We look for a crystal among 10 crystals of space group I-4 with an effective hole mass of 1.729 mₑ, to within 0.040 mₑ. Each candidate is calculated separately, using PBEsol in VASP. For each candidate, the minimum direct gap is already available from earlier calculations. The values are as follows.

| candidate | minimum direct gap (eV) |
|---|---|
| Ag2GePbSe4 | 1.0 |
| Cu2GePbS4 | 0.9 |
| CdGePbSe4 | 1.7 |
| VBi2PO8 | 2.2 |
| InCu2BTe4 | 0.8 |
| VBi2AsO8 | 2.3 |
| VBi2SbO8 | 2.2 |
| YAlGa2N4 | 2.5 |
| GaInTe5 | 0.8 |
| Al4GaSb5 | 1.1 |

To choose the next candidate, the workflow relies on earlier results for crystals of space group I-4: in these, a larger minimum direct gap mostly comes with a larger effective hole mass.

First up is Cu2GePbS4, with a result of 0.816 mₑ. The target lies above this result, so the search continues with VBi2PO8, which has a larger minimum direct gap of 2.2 eV. It yields 1.052 mₑ. The result is below the target. We move to a crystal with a larger minimum direct gap, YAlGa2N4 at 2.5 eV, and obtain 1.734 mₑ. This is the crystal the search was looking for.